Among 16 films with (110) faces, you look for an ionisation energy of 5.42 eV, with a tolerance of 0.10 eV. The calculations run one by one in GPAW with LDA.

Earlier calculations give the band gap for every candidate. We collect these values in the following table.

<table>
<tr><th>candidate</th><th>crystal structure</th><th>film</th><th>band gap (eV)</th></tr>
<tr><td>B5As2P3(110)</td><td>–</td><td>8 Å, As at the surface</td><td>0.30</td></tr>
<tr><td>RbKCl2(110)</td><td>P4/mmm</td><td>9.4 Å</td><td>4.82</td></tr>
<tr><td>Si6AsN5O3(110)</td><td>–</td><td>14 Å, As at the surface</td><td>0.87</td></tr>
<tr><td>AlSb(110)</td><td>zinc blende</td><td>10.8 Å</td><td>0.48</td></tr>
<tr><td>ZnGeAs2(110)</td><td>I-42d</td><td>7.9 Å</td><td>0.30</td></tr>
<tr><td>SiC(110)</td><td>zinc blende</td><td>7.7 Å, H-capped</td><td>1.96</td></tr>
<tr><td>ZrSnS4(110)</td><td>Imma</td><td>5.1 Å</td><td>0.86</td></tr>
<tr><td>AlP(110)</td><td>zinc blende</td><td>5.8 Å</td><td>0.34</td></tr>
<tr><td>SiO2(110)</td><td>I-4</td><td>6.2 Å</td><td>3.47</td></tr>
<tr><td>Sn(110)</td><td>diamond</td><td>11.8 Å, H-capped</td><td>0.35</td></tr>
<tr><td>ZnSnSb2(110)</td><td>I-42d</td><td>4.4 Å</td><td>0.44</td></tr>
<tr><td>Sc2Si2O7(110)</td><td>C2/m</td><td>15.1 Å</td><td>4.13</td></tr>
<tr><td>Ga2AsP(110)</td><td>–</td><td>8 Å, As at the surface</td><td>0.91</td></tr>
<tr><td>CaF2(110)</td><td>fluorite</td><td>9.4 Å</td><td>5.86</td></tr>
<tr><td>ZrO2(110)</td><td>I4_1/amd</td><td>5.6 Å</td><td>3.96</td></tr>
<tr><td>CdTe(110)</td><td>zinc blende</td><td>13.6 Å</td><td>1.15</td></tr>
</table>

For films with (110) faces, previous calculations show that band gap and ionisation energy mostly rise together. A larger band gap thus points to a higher ionisation energy, and we choose accordingly.

Sc2Si2O7(110) comes first, with an ionisation energy of 7.50 eV.

To bring the value down, you take B5As2P3(110), with a smaller band gap (0.30 eV), and obtain 5.38 eV.

The value is close enough to 5.42 eV, so this crystal is the answer.